Target: a band gap of 1.688 eV, with a tolerance of 0.070 eV, from a pool of 13 crystals that contain zinc. We calculate candidates one by one with WC in FLEUR. Before these calculations, the structures had been relaxed with PBEsol. The mean atomic mass of each candidate is already known and listed here.

```
candidate           mean atomic mass (u)
ZnNiPt2 (P4/mmm)                     129
TiZn3 (Cu3Au type)                    61
MgZnSe2 (P-4m2)                       62
Li2ZnO2 (P-3m1)                       22
SrZn2As2 (P-3m1)                      74
Zn6SeSO4 (P-3m1)                      47
ZnCdTeSe (Pmm2)                       96
Zn3Sn (Cu3Au type)                    79
ZnHgS2 (R3m)                          83
Sc2ZnPd (Heusler)                     65
ZnCdGeO4 (Imma)                       45
Na2ZnSnO4 (C2/m)                      37
ZnPt (P2_13)                         130
```

The choice follows a trend seen for crystals that contain zinc. Earlier results show that a higher mean atomic mass mostly comes with a smaller band gap. First up is SrZn2As2, which gives 0.296 eV. Too low, which points to a lower mean atomic mass. Li2ZnO2, at 22 u, gives 3.057 eV. From the last two results, a straight line gives a mean atomic mass of about 48 u. Closest among the rest is Zn6SeSO4 at 47 u, which gives 0.000 eV. Fit a straight line to the last two results and the target falls at a mean atomic mass of roughly 33 u. We take Na2ZnSnO4, with 37 u, and get 1.659 eV. That is close enough to 1.688 eV. This crystal is the answer, and the search took four runs.